Biaxial strain in the (100) plane needed for a given volume per atom in TiPdSi2 (Pmc2_1)

At which biaxial strain in the (100) plane does TiPdSi2 (Pmc2_1) reach a volume per atom of 14.53 Å³, within 0.01 Å³? Runs with PBEsol in GPAW answer this. The available settings are -1, -0.5, 0, +0.5 and +1 %, and no others can be run.

Run 1: +1 %, result 14.64 Å³. As stretching a crystal usually gives it more volume, a value that is too high calls for a step toward +0.5 %. That run gives 14.58 Å³.

The last two runs put the target at about +0.08 % on a straight line. The closest setting, 0 %, gives 14.53 Å³. The target is met within tolerance after three runs. No further runs.